The aim is to find the share of S replaced by Se that brings the density of SnS2 (Fd-3m) to 5.617 g/cm³ with a tolerance of 0.060 g/cm³. Calculations are carried out at the PBEsol level in the unnamed code. Runs are available exclusively at 0, 12.5, 50, 87.5 and 100 %, and no intermediate settings were examined.

Starting at 100 %, we obtain 5.794 g/cm³.

The starting setting lay at the end of the available range and produced a value that was too high. Only settings on one side are thus admissible, and 87.5 %, tested next, gives 5.636 g/cm³.

This value meets the target within the tolerance, and no further calculations are required.